The task is to find, among 12 crystals that contain germanium, a crystal with a Debye temperature of 258 K, within 10 K. We calculate the Debye temperature for one candidate after another, with rigid-ion Morse in LAMMPS.

The following table gives the volume per atom for each candidate, as obtained in earlier calculations.

\begin{tabular}{lr}
\hline
candidate & volume per atom (Å³) \\
\hline
Ca6GeO8 (Fm-3m) & 13.92 \\
SiGeSn2O8 (P2/m) & 10.36 \\
MgGeO3 (R32) & 9.79 \\
Si6GeSnO16 (C2) & 14.83 \\
Ba2SiGeO6 (P2\_1) & 17.07 \\
Mg4SiGe2SnO12 (P1) & 11.22 \\
Zr6SiGeO16 (C2) & 11.16 \\
Mg4SiGeO8 (P3m1) & 11.10 \\
Mg2Ge3O8 (C2/m) & 10.55 \\
TiSi2GeO8 (Pm) & 9.12 \\
Mg2SiGeO6 (C2/m) & 9.05 \\
BaSr2Ge3O9 (P4/mmm) & 11.49 \\
\hline
\end{tabular}

Among crystals that contain germanium, a larger volume per atom has mostly gone together with a lower Debye temperature in earlier results. This helps us decide which candidate to try next.

For Mg4SiGeO8, the first crystal we calculate, the Debye temperature is 561 K. That lies above the target, so we look for a larger volume per atom. The choice is Si6GeSnO16, whose volume per atom is 14.83 Å³, and the result is 392 K. We are above the target, and a crystal with a larger volume per atom comes next: Ba2SiGeO6, at 17.07 Å³. Its result is 261 K. With this, the target of 258 K is met, and the search among the crystals ends.